The maximum zone-centre phonon frequency without LO shift of crystals of space group Pmma and the search for a target value

Among 9 crystals of space group Pmma, we look for one whose maximum zone-centre phonon frequency without LO shift comes to 225.9 cm⁻¹, with a tolerance of 20.0 cm⁻¹. We compute the maximum zone-centre phonon frequency without LO shift candidate by candidate, using PET-OMat-S in UPET. From earlier calculations, I already know the bulk modulus of every candidate:

```
candidate,bulk modulus (GPa)
NbPdSi2,133.6
RuWO5,231.9
Ni3AuSn4,99.3
TaNbN2,337.6
LiZnFe2As2,95.2
CuAuSn2,71.9
WMoN2,350.9
TiNbCo4,194.9
VWN2,339.4
```

Earlier results show a trend for crystals of space group Pmma. When their bulk modulus is higher, their maximum zone-centre phonon frequency without LO shift is mostly higher as well, so I let this guide the choice.

1. We start with TiNbCo4, whose maximum zone-centre phonon frequency without LO shift comes out at 357.9 cm⁻¹.
2. With the result above the target, we turn to a lower bulk modulus. The candidate Ni3AuSn4 has a bulk modulus of 99.3 GPa and gives 237.1 cm⁻¹.

That is close enough to 225.9 cm⁻¹, and the search ends with this crystal.